Task: find the biaxial strain in the (001) plane at which YSc2InN4 (P4mm) has a mean nearest-neighbour distance of 2.2181 Å, give or take 0.0010 Å. Each run uses PBEsol in Quantum ESPRESSO 7.5. We can only run the calculations at -2.25, -1.5, -0.75 and 0 %.

To begin, we take 0 %. This yields 2.2228 Å.
The current value is too high. It is known that stretching a crystal usually moves its atoms apart. This points towards -1.5 %, which gives 2.2115 Å.
A linear estimate from the last two points puts the target near -0.62 %. We run at -0.75 %, the closest setting on offer, and get 2.2182 Å.
That lies within the tolerance. The search is complete after three runs.